To find the biaxial strain in the (001) plane for which the in-plane stress of VAlSe4 (I-4) is 0.6 GPa (within 0.1 GPa), I ran a series of PBEsol calculations in GPAW. Only -2.4, -1.2, +1.2 and +2.4 % can be used as settings.

At -2.4 %, the first calculation yields -0.8 GPa. At this point the result was too low. It is known that more stretching needs more tensile stress, so the next run used +1.2 % and gave 0.3 GPa. A linear estimate from the last two points gives about +2.2 %, so I chose the nearest available setting, +2.4 %. This yields 0.6 GPa. This falls within the tolerance, which ends the search after three runs.